### Matching a wanted elastic constant C12 among crystals of space group P3m1

Here the aim is to find, among 12 crystals of space group P3m1, one with an elastic constant C12 of 47.6 GPa, within 2.0 GPa. The calculations use PET-OMat-S+D3(BJ) in UPET and cover one candidate at a time. Earlier calculations give the mean nearest-neighbour distance for every candidate. They are listed below.

```
candidate      mean nearest-neighbour distance (Å)
Si7SnC8                                      1.893
Be2AsI                                       2.249
Hg2SeS                                       2.598
Sn4Se3S5                                     2.635
Cd2AsI                                       2.685
CdHgTeS                                      2.644
PtSnS4                                       2.483
Ga2InAs3                                     2.488
Al3GaIn4Se6S2                                2.531
ZnCdHgTe3                                    2.735
AlGa2In3P6                                   2.418
ZnCdO2                                       2.034
```

The choice is guided by earlier results. For crystals of space group P3m1, those with a larger mean nearest-neighbour distance mostly show a lower elastic constant C12.

The search starts with ZnCdHgTe3. It gives 33.8 GPa. This falls short of the target. The next crystal, Al3GaIn4Se6S2, has a smaller mean nearest-neighbour distance of 2.531 Å. Its result is 25.8 GPa. The result for Al3GaIn4Se6S2 goes the wrong way. The mean nearest-neighbour distance is therefore not the only factor. The search continues. Since we are below the target, we move to a smaller mean nearest-neighbour distance. The candidate is Be2AsI (2.249 Å), and it gives 48.0 GPa. So this crystal meets the target of 47.6 GPa. The search stops.